## Zr3HfO8 (C2/m): adjusting the strain along [010] under uniaxial stress to set the band gap

Runs with PBE in CP2K were used to locate the strain along [010] under uniaxial stress at which the band gap of Zr3HfO8 (C2/m) equals 3.640 eV to within 0.009 eV. These runs start from structures that had already been relaxed with PBEsol. Runs are restricted to the following settings: -4.5, -3, -1.5 and 0 %.

A first calculation at 0 % returns 3.664 eV.
The opening run was at the limit of the settings and gave too high a value. All other settings are therefore on the same side, and -1.5 % came next. It returned 3.621 eV.
Settings -1.5 % and 0 % are neighbours, and their results enclose 3.640 eV. Neither is close enough. The nearest result is 3.621 eV, from -1.5 %. Drawing a straight line between the two, the target would be reached near -0.8 %.